The biaxial strain in the (110) plane at which Cd2TeS (P-4m2) reaches a target volume per atom

We look for the biaxial strain in the (110) plane at which the volume per atom of Cd2TeS (P-4m2) reaches 30.96 Å³ within 0.02 Å³, and answer this with PBE calculations in VASP. Calculations are possible at 0, +0.5, +1 and +1.5 % and at no intermediate or further settings.

At 0 %, the first run yields 30.89 Å³.

The current result is too low. It is known that stretching a crystal usually gives it more volume. The search accordingly steps to +1 %, where the value becomes 31.09 Å³.

The last two runs, joined by a straight line, point to about +0.35 %. At +0.5 %, the nearest available setting, the result is 31.00 Å³.

Neither 0 % nor +0.5 % gives a result within the tolerance, although the target of 30.96 Å³ lies between them and no setting exists in between. The nearest result belongs to +0.5 %, with 31.00 Å³, and a straight line through both results meets the target at approximately +0.32 %.